Target: a density of 4.118 g/cm³ for TiSi2 (Fddd), tolerance 0.006 g/cm³. Variable: pressure. Calculations: r2SCAN in VASP 6.6.1. Only the settings 0, 1.5, 3 and 4.5 GPa can be run.

Run 1 at 1.5 GPa: 4.159 g/cm³. Pressure raises the density. With the value too high, this points to 0 GPa as the next setting. Result: 4.117 g/cm³. This is within tolerance of the target, and the search ends.